At which biaxial strain in the (001) plane does the band gap of InCu7O4 (C2/m) come to 0.75 eV, within 0.01 eV? Calculations with PBE+U, run in VASP, are used to find out. These calculations start from structures that had already been relaxed with r2SCAN. Results can only be obtained for 0, +0.75, +1.5 and +2.25 %.

At 0 %, the first calculation gives 0.68 eV. With the first result too low at an end of the range, only one side of the settings was left to try. Setting +0.75 % came next and yielded 0.72 eV.

On a linear estimate from the two latest runs, the target lies near +1.31 %. The nearest setting is +1.5 %, giving 0.75 eV. The result is within the tolerance, and no further runs are needed.